We search for the pressure that brings the lattice parameter c of WMo3N4 (P6_3mc) to 5.6761 Å, allowing 0.0010 Å, using r2SCAN in VASP 6.6.1. Calculations can be done at 0, 2.5, 5 and 7.5 GPa only, which sets the resolution of the answer.

The first run, at 7.5 GPa, gives 5.6527 Å.

The value so far is too low. Since pressure usually shortens the lattice parameters, the next run moves to 2.5 GPa. It gives 5.6683 Å.

A linear estimate from the last two runs puts the target near 0.0 GPa. We run at 0 GPa, the closest available setting, and obtain 5.6766 Å.

This is within the tolerance, so the search stops here.